# Finding the biaxial strain in the (100) plane that gives TaWN2 (Pmm2) the strain normal to the plane we want

We now use VASP 6.6.1 and PBE to find out at what biaxial strain in the (100) plane the strain normal to the plane of TaWN2 (Pmm2) comes to 1.71 %, allowing a tolerance of 0.20 %. Only the following settings are available for the runs: -3, -1.5, +1.5 and +3 %.

At +3 %, the first run comes out at −1.63 %. With the value currently too low, we can use the fact that a crystal that is stretched in a plane usually gets thinner across it. This points us to −1.5 %, which gives 0.77 %. The last two runs define a straight line, which crosses the target near −3.3 %. The closest setting on offer is −3 %. It gives 1.60 %. This lies within the tolerance, so the search is finished after three runs.